## Biaxial strain in the (0001) plane as a control on the mean nearest-neighbour distance of ZrNbN2 (P-6m2)

My aim in this section is to find the biaxial strain in the (0001) plane at which ZrNbN2 (P-6m2) attains a mean nearest-neighbour distance of 2.2661 Å, to within 0.0030 Å. The calculations were done with PBE, using the unnamed code. The available data are limited to the settings -3, -1.5, 0, +1.5 and +3 %.

The run at 0 %, with which I began, gives 2.2366 Å. The value so far is too low. Since stretching a crystal usually moves its atoms apart, I move to +1.5 %, which gives 2.2522 Å. A straight line through the last two runs reaches the target at about +2.8 %. The nearest available setting is +3 %, and there I obtain 2.2674 Å. The result falls within the tolerance, and three runs were enough to reach it.

Every run mentioned above is listed in the next table, in the sequence in which I carried them out.

| strain (%) | mean nearest-neighbour distance (Å) |
|---|---|
| 0 | 2.2366 |
| 1.5 | 2.2522 |
| 3 | 2.2674 |